**Target elastic constant C12: a search among crystals that contain palladium**

This workflow searches 10 crystals that contain palladium for an elastic constant C12 of 67.41 GPa, accepting results within 4.00 GPa. Each candidate is calculated in turn with AM05 in VASP 6.6.1. Earlier calculations give the following values of mean nearest-neighbour distance for the candidates.

| candidate | mean nearest-neighbour distance (Å) |
|---|---|
| ZrPdGe (half-Heusler) | 2.635 |
| AuPd (CsCl type) | 2.733 |
| LiPd2Pb (Heusler) | 2.759 |
| CuPd (CsCl type) | 2.563 |
| In2Pd (P4/mmm) | 2.805 |
| HfPdGe (half-Heusler) | 2.620 |
| LiPd2Ge (Heusler) | 2.594 |
| TiPdGe (half-Heusler) | 2.546 |
| ThPdSn (half-Heusler) | 2.905 |
| LiPd2Si (Heusler) | 2.542 |

The search draws on a trend seen in earlier results for crystals that contain palladium, where a larger mean nearest-neighbour distance mostly comes with a lower elastic constant C12.

The calculation for AuPd, the first candidate, yields an elastic constant C12 of 178.87 GPa.

The result lies above the target. We therefore move to a larger mean nearest-neighbour distance and try ThPdSn (2.905 Å), which gives 69.17 GPa.

This crystal meets the target of 67.41 GPa, which concludes the search after two runs.